The search covers 11 crystals of space group Pmm2 for a density of states near the Fermi level of 0.601 states/eV per atom ± 0.020 states/eV per atom. Each candidate is calculated separately with LDA in CP2K 2026.2.

Earlier calculations provide the following mean nearest-neighbour distances for the candidates.

```
candidate  mean nearest-neighbour distance (Å)
Si2GeC                                  2.0617
AlGa3Bi3P                               2.5891
Al3GaSb4                                2.6686
Ge2SnAs                                 2.7432
MgInB2C2                                1.8952
InBSbP                                  2.1854
Al3InSb4                                2.6959
AlGa3SbN3                               2.0123
AlGa3Bi3N                               2.4537
GaInSbN                                 2.1971
Cr2SbIBr2                               2.5523
```

For crystals of space group Pmm2, earlier results link a larger mean nearest-neighbour distance to a higher density of states near the Fermi level in most cases. This trend guides which candidate comes next.

The first candidate is AlGa3SbN3, with a density of states near the Fermi level of 0.165 states/eV per atom. The value is too low. Al3InSb4, whose mean nearest-neighbour distance is larger at 2.6959 Å, gives 0.609 states/eV per atom. With this result inside the tolerance, this crystal is the answer. The search ends.